For ScMn4Al8 (I4/mmm), the strain along [100] under uniaxial stress is to be found at which the volume per atom equals 14.115 Å³ to within 0.007 Å³. The question is answered by calculations with PBEsol, using GPAW. No settings other than 0, +0.5, +1 and +1.5 % were considered in the calculations.

The first run, at +1 %, gives 14.067 Å³. The next run used +1.5 %, which gave 14.113 Å³. This setting was chosen on the side indicated by physics, since stretching a crystal usually gives it more volume and the preceding value was too low. The deviation from the target is within the tolerance. The search was therefore closed.